## GaInO3 (R3c): finding the biaxial strain in the (11-20) plane that gives a chosen in-plane stress

This section determines the biaxial strain in the (11-20) plane at which GaInO3 (R3c) attains an in-plane stress of -3.9 GPa, with a tolerance of 0.5 GPa. All runs use PBEsol in VASP. Calculations can be run only at the settings -1.6, -0.8, +0.8 and +1.6 %.

The search starts at -1.6 %, where the value is -4.8 GPa.

The current value is too low. Since more stretching needs more tensile stress, the setting should move accordingly. The next run uses +0.8 %. Its value is 2.1 GPa.

The results at -1.6 % and +0.8 % bracket the target. A run at -0.8 %, which lies between them, yields -2.3 GPa.

Between the neighbouring settings -1.6 % and -0.8 %, the result passes the target of -3.9 GPa. Neither setting comes within the tolerance. The closest value belongs to -1.6 % and is -4.8 GPa. An estimate by straight-line interpolation gives about -1.31 % for the target.